The task is to find, among 13 crystals that contain silicon, one with a minimum direct gap of 3.162 eV, within 0.200 eV. Candidates are calculated one after another with LAK in VASP.

The mean atomic mass of each candidate is already known and is listed below.

```
candidate         mean atomic mass (u)
Si3SnO8 (C2/m)                    27.6
TiSiC2 (P3m1)                     25.0
Ti2SiPbO6 (P4mm)                  42.7
ZrSiO4 (P-42_1m)                  30.6
SiO2 (P6_322)                     20.0
Si3N4 (P6_3/m)                    20.0
Si2SnC (Fmm2)                     46.7
Si2GeC (P-4m2)                    35.2
SiGe3 (P-4m2)                     61.5
Si7Sn (Amm2)                      39.4
OsSi (P2_13)                     109.2
HfSi2SnO8 (Immm)                  40.1
RuSi (P2_13)                      64.6
```

For crystals that contain silicon, earlier results suggest that the minimum direct gap is mostly smaller where the mean atomic mass is higher. We use this as a guide.

We start with Ti2SiPbO6, which gives 1.176 eV. Since the result is below the target, the next candidate should have a lower mean atomic mass. We choose SiO2 (20.0 u), which gives 5.815 eV. We next take Si2GeC, whose mean atomic mass of 35.2 u is closest to the linear estimate of 33.0 u from the last two results. It gives 0.357 eV. From a straight line through the two most recent results, the target corresponds to a mean atomic mass of about 27.4 u. The closest remaining crystal is Si3SnO8 (27.6 u), with a result of 4.496 eV. A linear estimate from the last two results places the target near a mean atomic mass of 30.0 u. The nearest remaining candidate is ZrSiO4 (30.6 u), which yields 3.268 eV. This crystal therefore meets the target of 3.162 eV, and the search is complete.